Matching a target band gap within a set of crystals that contain magnesium

We sought, among 13 crystals that contain magnesium, one with a band gap of 0.471 eV, within 0.100 eV. The band gap was calculated for one candidate at a time, using LDA in VASP. Each structure had been relaxed with r2SCAN before the present calculations.

Each candidate's mean atomic mass, known in advance, appears in the table below.

| candidate | structure | mean atomic mass (u) |
|---|---|---|
| MgO | R3m | 20.15 |
| Mg2TaAlO6 | Fm-3m | 35.25 |
| MgIn4HgS8 | F-43m | 67.19 |
| BaMgC4 | Cmmm | 34.95 |
| CaMgC4 | Cmmm | 18.74 |
| BaMgC2O6 | R-3m | 28.17 |
| MgCd7Se8 | P3m1 | 90.18 |
| Mg2ZnC3N6 | C2/m | 19.51 |
| Mg2TaPt3 | P4/mmm | 135.80 |
| Mg6AgSb | Amm2 | 46.93 |
| MgPd3 | I4/mmm | 85.89 |
| MgSiAs2 | I-42d | 50.56 |
| MgZn2Te3 | Imm2 | 89.64 |

Among crystals that contain magnesium, a higher mean atomic mass has mostly gone with a smaller band gap in earlier results. The search was guided by this relation.

1. Starting with MgZn2Te3, we obtain a band gap of 1.351 eV.
2. With the value above the target, we turned to Mg2TaPt3, whose mean atomic mass is higher at 135.80 u, giving 0.000 eV.
3. With the value below the target, we turned to MgCd7Se8, whose mean atomic mass is lower at 90.18 u, giving 0.500 eV.

Since its value matches the target of 0.471 eV within the tolerance, this crystal is the one that was looked for.